# Target mean nearest-neighbour distance among crystals that contain carbon

Calculations with PBE+D3(BJ) in VASP were made, one candidate at a time, to find which of 10 crystals that contain carbon had a mean nearest-neighbour distance of 2.11 Å within 0.03 Å. For all candidates the mean atomic mass was known in advance:

| candidate | structure | mean atomic mass (u) |
|---|---|---|
| Si2GeC | P6_3mc | 35 |
| NaLiH8C6N6O8 | P1 | 11 |
| Li4C2N3F3 | P-62m | 13 |
| GePb2C | P6_3mc | 125 |
| Hf2Se2C | I4/mmm | 105 |
| TaBiC2 | R3m | 103 |
| SiGe3C2O4 | C2 | 33 |
| SnC | P6_3/mmc | 65 |
| SiCO4 | Cmmm | 17 |
| VBiC2 | R3m | 71 |

Earlier results for crystals that contain carbon showed that those with a higher mean atomic mass mostly had a larger mean nearest-neighbour distance. This guided the choice of candidates.

The search began with NaLiH8C6N6O8, which gave 1.21 Å. Since the value fell short of the target, Hf2Se2C, with its higher mean atomic mass of 105 u, was taken next, giving 2.43 Å. From the last two results, a linear estimate placed the target near a mean atomic mass of 80 u. The candidate closest to this, VBiC2 with 71 u, gave 2.02 Å. The result was too low. Next came TaBiC2, with a higher mean atomic mass of 103 u, which gave 2.12 Å. That result was within the tolerance, and the search among the crystals ended with this one.